Among 13 crystals of three elements, which one has a band gap of 2.157 eV, to within 0.200 eV? Candidates are calculated one after the other with HSE06 in VASP. The atomic positions and cell parameters were fixed at the result of a preceding relaxation with LDA.

The following table lists the candidates and their known mean atomic mass.

| candidate | structure | mean atomic mass (u) |
|---|---|---|
| IrSbS | Pmn2_1 | 115.35 |
| ScAlO3 | R3c | 23.99 |
| HfSi3O8 | C2/m | 32.56 |
| ScIn3O6 | R3 | 48.54 |
| YGa5N6 | P3m1 | 43.46 |
| Zn5CdO6 | P3m1 | 44.61 |
| Si4SnC5 | R3m | 29.11 |
| TiSiO4 | Cmmm | 23.32 |
| ReBiO4 | Cmcm | 76.53 |
| LiZnAs | half-Heusler | 49.08 |
| ScGaN2 | P3m1 | 35.67 |
| Y3InN4 | Pm-3m | 54.70 |
| Ga3As2P | I-4m2 | 65.00 |

In earlier results for crystals of three elements, those with a higher mean atomic mass have mostly shown a smaller band gap. The search makes use of this relation when selecting candidates.

For ScIn3O6, the first crystal considered, the calculation gives 3.897 eV.

This is too high, so a crystal with a higher mean atomic mass is chosen next: ReBiO4, with a mean atomic mass of 76.53 u. It gives 0.000 eV.

A straight line through the last two results places the target at a mean atomic mass of about 61.04 u. Of the remaining candidates, Ga3As2P comes closest, at 65.00 u, and gives 2.041 eV.

The target of 2.157 eV is met by Ga3As2P, which gives 2.041 eV. In total, three runs were required.